# Screening of crystals of space group P3m1 that contain carbon for a target formation energy

One of 11 crystals of space group P3m1 that contain carbon is to be identified whose formation energy comes to 0.352 eV/atom, within 0.080 eV/atom. The candidates are calculated in turn with PBE in Quantum ESPRESSO. The volume per atom of each candidate is known from earlier calculations and is listed in the following table.

```
candidate   volume per atom (Å³)
ZrHfCO                     12.52
SiGePb2C4                  14.86
Ru2Mo2CN3                  10.46
Si3Pb4C                    27.95
Ti3NbAl2C2                 14.12
TaGaC2                     13.79
TiV4CN4                     8.99
TaSi5C6                    11.14
Ti2NbCN2                   10.18
Ti8Al2C3N3                 11.75
SnGeSiC                    18.96
```

The selection relies on a trend found earlier for crystals of space group P3m1 that contain carbon: a larger volume per atom mostly accompanies a higher formation energy.

The first calculation, for Ti2NbCN2, yields a formation energy of -1.306 eV/atom. The value lies below the target. Choosing a larger volume per atom, the next candidate is SnGeSiC at 18.96 Å³, giving 0.390 eV/atom. With this result the search among the crystals is complete, after two runs.